Locating a crystal with a given minimum direct gap among crystals of three elements

We have 11 crystals of three elements and want one with a minimum direct gap of 1.32 eV, give or take 0.10 eV. The minimum direct gap is obtained from r2SCAN calculations in the unnamed plane-wave code, for one candidate after another. The mean nearest-neighbour distance of each candidate is known from earlier calculations and is listed below.

| candidate | structure | mean nearest-neighbour distance (Å) |
|---|---|---|
| TiGe3O8 | Immm | 1.89 |
| GaInN2 | P-3m1 | 2.07 |
| MnSiN2 | Pna2_1 | 1.83 |
| Zn2SeO | P-4m2 | 2.17 |
| CsSb4F13 | I-4 | 2.04 |
| Hf3TiO8 | P4/mmm | 2.16 |
| YIn2N3 | P-3m1 | 2.36 |
| YNbO4 | C2/m | 1.97 |
| Zr3HfSe8 | P-4m2 | 2.67 |
| Si2SnO6 | C222 | 1.64 |
| CdPb4Te5 | I4/m | 3.13 |

The choice is guided by what earlier results show for crystals of three elements, namely that a larger mean nearest-neighbour distance mostly comes with a smaller minimum direct gap.

We calculate TiGe3O8 first and obtain 2.23 eV.

That is too high, so next we take a crystal with a larger mean nearest-neighbour distance: Hf3TiO8, whose mean nearest-neighbour distance is 2.16 Å. It gives 1.79 eV.

The linear estimate from the last two results places the target near a mean nearest-neighbour distance of 2.45 Å. The closest remaining candidate is YIn2N3, at 2.36 Å, which yields 1.39 eV.

Since the result lies within the tolerance, this is the crystal sought and no further candidates need checking.